Target: a defect formation energy of 3.212 eV (within 0.300 eV) among 14 point defects in crystals that contain yttrium. Candidates are calculated one at a time with SevenNet-l3i5 using SevenNet. Known outward shift of the neighbours of the candidates, from earlier calculations:

| candidate | crystal structure | defect | mean outward shift of neighbours (Å) |
|---|---|---|---|
| YRh2 | cubic Laves | Y-on-Rh antisite, cell of 24 atoms | 0.01 |
| YScN2 | P4/mmm | N vacancy (next to 2 Sc and 4 Y), cell of 31 atoms | 0.10 |
| YSc6AlN8 | C2/m | N vacancy (next to 1 Al, 4 Sc and 1 Y), cell of 31 atoms | 0.14 |
| LaLuY2O6 | P3m1 | O vacancy (next to 3 La, 6 O and 3 Y), cell of 29 atoms | 0.01 |
| LaYO3 | R32 | O vacancy (site 1 of 2), cell of 39 atoms | 0.04 |
| KYSO | Pmm2 | Y-on-K antisite, cell of 32 atoms | −0.48 |
| NaYS2 | R-3m | Na vacancy, cell of 27 atoms | 0.05 |
| Y2TeO6 | R-3 | Y vacancy, cell of 35 atoms | 0.19 |
| LaYAl2O6 | R32 | La-on-Y antisite, cell of 40 atoms | 0.10 |
| LuYB4C4 | P4/m | Y-on-Lu antisite, cell of 40 atoms | 0.02 |
| La2LuYO6 | Pm | O vacancy (next to 1 La, 2 Lu and 1 Y), cell of 29 atoms | 0.16 |
| LaYH6O6 | P-6 | H vacancy (site 2 of 2), cell of 27 atoms | 0.18 |
| Y2ScAlO6 | R3 | Sc-on-Y antisite (site 2 of 2), cell of 40 atoms | −0.09 |
| YSc3AlN5 | R3m | N vacancy (site 5 of 5), cell of 29 atoms | 0.15 |

Among point defects in crystals that contain yttrium, a larger outward shift of the neighbours has mostly gone with a higher defect formation energy in earlier results. The choice of the next candidate relies on this, within point defects in crystals that contain yttrium only.

A first calculation for the N vacancy in YScN2 yields 2.899 eV.

Below target, so a larger outward shift of the neighbours is needed. The N vacancy in YSc6AlN8, at 0.14 Å, gives 3.277 eV.

This crystal is the one sought, and the search ends after two runs.